# Volume per atom of crystals of space group P1: search for a target value

Calculations with PBE in VASP determine the volume per atom of 11 crystals of space group P1, one at a time, until one comes to 15.02 Å³, within 0.50 Å³. For each candidate, the mean atomic mass is known in advance:

```
candidate	mean atomic mass (u)
AgSb7	120.0
Be3CdTe4	81.2
Zn3In4O	83.9
Be2H3	4.2
AlGaInTlP4	67.5
BaAlH6	21.3
GaIn3As4	89.2
NaH6	4.1
Ga3AsP2	57.7
TaSi6	49.9
BaAg2F6	51.9
```

Among crystals of space group P1, a higher mean atomic mass has mostly gone with a larger volume per atom in earlier results. The search uses this to pick the next candidate. For Zn3In4O, the first candidate, the volume per atom comes out as 20.11 Å³. Too high, so the search moves to a lower mean atomic mass. Ga3AsP2, with 57.7 u, gives 21.79 Å³. Contrary to the rule, Ga3AsP2 leads away from the target. The mean atomic mass alone does not decide the outcome, and the search continues. With the value too high, the next candidate is BaAlH6, with a lower mean atomic mass (21.3 u). It yields 14.81 Å³. The crystal matches the target of 15.02 Å³. The search ends after three runs.